At what biaxial strain in the (001) plane does the volume per atom of AlAgSe2 (I-42d) reach 24.628 Å³, within 0.010 Å³? Calculations with r2SCAN in VASP answer this. The settings that can be computed are -1, -0.5, 0, +0.5 and +1 %.

The first calculation is done at 0 %. It gives 24.567 Å³.

So far the result is too low. Since stretching a crystal usually gives it more volume, the search moves to +0.5 %. The value there is 24.627 Å³. This lies close enough to the target of 24.628 Å³. The search stops after two runs.